We look for a change in volume per atom of -1.24 %, within 0.20 %, among 12 arsenic-doped crystals. The change in volume per atom is calculated with MACE-MPA-0 in MACE 0.3.16, one candidate at a time.

The table below lists the distance to the site's neighbours for every candidate, taken from earlier calculations.

| candidate | crystal structure | defect | mean distance to neighbours (Å) |
|---|---|---|---|
| GaCuSe2 | I-42d | As-doped, cell of 32 atoms | 2.39 |
| SiO2 | P1 | As-doped, cell of 24 atoms | 2.29 |
| VSi2 | P6_422 | As-doped, cell of 27 atoms | 2.61 |
| SrO | rock salt | As-doped, cell of 32 atoms | 2.82 |
| Ca2ZrHfS6 | R3 | As-doped, cell of 30 atoms | 2.85 |
| SiC | wurtzite | As-doped, +1.5% biaxial strain in the (0001) plane, cell of 36 atoms | 2.24 |
| HgSe | R3m | As-doped, −1.2% biaxial strain in the (111) plane, cell of 32 atoms | 2.58 |
| Si3GeO8 | P-4 | As-doped, cell of 24 atoms | 2.33 |
| PdPtSi2 | P4mm | As-doped, cell of 32 atoms | 2.59 |
| MgSiN2 | Pna2_1 | As-doped, cell of 32 atoms | 2.21 |
| Mg2Ge | antifluorite | As-doped, cell of 24 atoms | 2.83 |
| AuGe2SbTe5 | P3m1 | As-doped, cell of 36 atoms | 2.80 |

To choose, we use what earlier results show for arsenic-doped crystals. Those with a larger distance to the site's neighbours mostly have a smaller change in volume per atom.

We start with As-doped SiO2. The result is 1.35 %.

Too high. The next candidate should have a larger distance to the site's neighbours. We choose As-doped HgSe, whose distance to the site's neighbours is 2.58 Å, and get -0.23 %.

Using a straight line through the last two results, we aim for a distance to the site's neighbours near 2.77 Å. The best match left is As-doped AuGe2SbTe5, at 2.80 Å. It gives -1.32 %.

It meets the target within the tolerance. We have found our crystal.